Choosing one of the crystals of space group I4/mmm by its minimum direct gap

Among 8 crystals of space group I4/mmm, I searched for the one whose minimum direct gap is 0.939 eV, with a tolerance of 0.060 eV. I calculated the minimum direct gap for each candidate in turn using AM05 in Quantum ESPRESSO.

For each candidate, the mean nearest-neighbour distance is known from earlier calculations, as shown in the following table.

```
candidate,mean nearest-neighbour distance (Å)
CaC2,1.693
Sc2SeO2,2.272
Bi2SeO2,2.507
Y2MgO4,2.025
SrCu2S2,2.510
CaCu2S2,2.489
BaCu2S2,2.534
La2MgO4,2.125
```

I chose the next candidate based on earlier results for crystals of space group I4/mmm, where a larger mean nearest-neighbour distance usually comes with a smaller minimum direct gap. For Bi2SeO2, the first candidate, I got a minimum direct gap of 1.420 eV. Because the result was too high, I looked for a larger mean nearest-neighbour distance and chose BaCu2S2 at 2.534 Å. I got 0.356 eV. This was too low, so I chose a crystal with a smaller mean nearest-neighbour distance next: SrCu2S2, whose mean nearest-neighbour distance is 2.510 Å. It gave 0.993 eV. This crystal matches the target of 0.939 eV within the tolerance, which ended my search.